Using rev-vdW-DF2 in VASP, the density of 12 crystals that contain nickel is calculated one at a time until one comes to 13.01 g/cm³, within 0.30 g/cm³.

For every candidate the mean atomic mass is already available, as shown in the following table.

\begin{tabular}{lrr}
\hline
candidate & structure & mean atomic mass (u) \\
\hline
Ni3S2 & R32 & 48 \\
NiSiP2Se6 & C2 & 62 \\
Al3Ni & Pmmm & 35 \\
CoNiSbI & P3m1 & 92 \\
FeNi & WC type & 57 \\
NiSiBr6 & P4/mmm & 71 \\
Co3Ni3Pt2 & P4mm & 93 \\
FeNi3 & Cu3Au type & 58 \\
CoNiAsI & P3m1 & 80 \\
NiPt3Te4 & R3m & 144 \\
FeNiSeS & Pmm2 & 56 \\
CoNiPI & P3m1 & 69 \\
\hline
\end{tabular}

Earlier results for crystals that contain nickel show that those with a higher mean atomic mass mostly have a higher density, so I used that to guide the choice. First came FeNi. Its density came out at 8.67 g/cm³. That is too low, so the next candidate has a higher mean atomic mass: Co3Ni3Pt2, with 93 u. It gave 12.89 g/cm³. That matches the target of 13.01 g/cm³ within the tolerance, so this is the crystal I was looking for. It took two runs to find it.